This problem asks for the pressure that brings the Drude plasma energy of HfN (rock salt) to 9.557 eV, within 0.020 eV. Each run is a PBEsol calculation in the unnamed plane-wave code. Calculations can be carried out only at the following settings: 0, 5, 10 and 20 GPa.

The first run, at 0 GPa, gives 9.319 eV. The first run, at the extreme setting, gave a value that was too low, which leaves only one direction open. The run at 10 GPa comes next and yields 9.548 eV. The result agrees with the target of 9.557 eV within the tolerance, so the search is complete after two runs.